Let's find which biaxial strain in the (0001) plane brings the volume per atom of SiGe (R3m) to 21.404 Å³, within 0.020 Å³. The calculations use PET-MAD-S 1.6 in UPET 0.3.1. We can only run the calculation at a fixed set of settings, namely -0.5, 0, +0.5 and +1 %.

The first run, at −0.5 %, gives 21.230 Å³. The current value is too low. It is known that stretching a crystal usually gives it more volume. Following that, the next setting is +0.5 %, with a result of 21.550 Å³.

A linear estimate from the last two points puts the target near +0.04 %. So we go to 0 %, the closest available setting, and get 21.393 Å³. Since this is within the tolerance of the target value, there is no need for another run.